The biaxial strain in the (001) plane at which InAuPdPt (Pmm2) reaches the wanted Fermi velocity

The question was which biaxial strain in the (001) plane brings the Fermi velocity of InAuPdPt (Pmm2) to 8.032 ×10⁵ m/s, give or take 0.020 ×10⁵ m/s. I answered it with PBE runs in VASP. We can only run it at -1, -0.5, 0, +0.5 and +1 %.

At 0 %, the result was 8.303 ×10⁵ m/s.
The value was too high. With one point I didn't know the direction, so I tried -0.5 %. That gave 8.412 ×10⁵ m/s.
A straight line through the last two runs reaches the target at about +1.24 %. The nearest available setting is +1 %. It gave 8.027 ×10⁵ m/s.
This lies within the tolerance of the target. The search took three runs.

For reference, this is the full list of runs in the order they were done.

| strain (%) | mean Fermi velocity (×10⁵ m/s) |
|---|---|
| 0 | 8.303 |
| -0.5 | 8.412 |
| 1 | 8.027 |